For HfTiN2 (P-6m2), the strain along [1-100] under uniaxial stress is varied until the Fermi velocity comes to 4.273 ×10⁵ m/s within 0.006 ×10⁵ m/s. Runs use Quantum ESPRESSO 7.5 with PBEsol. The available settings are -1, 0, +1 and +2 %. Runs at other settings are not possible.

Run 1 at 0 %: 4.250 ×10⁵ m/s. This is too low, and one run does not show which way to go, so a second run is made at -1 %. It gives 4.275 ×10⁵ m/s. That is close enough to 4.273 ×10⁵ m/s, and no further runs are made. Interpolation between the runs puts an exact 4.273 ×10⁵ m/s at about -0.92 %.